## Finding the biaxial strain in the (001) plane that sets the in-plane stress of GaSb (zinc blende)

At which biaxial strain in the (001) plane does the in-plane stress of GaSb (zinc blende) reach −1.02 GPa, within 0.20 GPa? We answer this with r2SCAN+D4 calculations in VASP 6.6.1. Calculations exist for -2, -1, +1 and +2 % and for no other settings.

First run: −2 %, giving −1.98 GPa. So far the result is too low. We know that more stretching needs more tensile stress. This points to −1 %, which gives −0.94 GPa. That matches −1.02 GPa within the tolerance, and the search is done.